I looked for the biaxial strain in the (0001) plane at which the maximum zone-centre phonon frequency without LO shift of MgGeN2 (R3m) hits 854 cm⁻¹ (tolerance 2 cm⁻¹), using r2SCAN in VASP 6.6.1. Runs are only available at -1.6, -0.8, 0, +0.8 and +1.6 %.

Starting at 0 %: 837 cm⁻¹. Too low, but one run can't show which way to move. A second run at -0.8 %: 845 cm⁻¹. A linear estimate from the last two runs points to about -1.70 %, so I ran the nearest setting, -1.6 %: 853 cm⁻¹. That meets the target of 854 cm⁻¹ within the tolerance, so no further runs are needed.

For reference, here are all the runs in the order they were made.

```
strain (%)  max. phonon at Γ, no LO shift (cm⁻¹)
0                                            837
-0.8                                         845
-1.6                                         853
```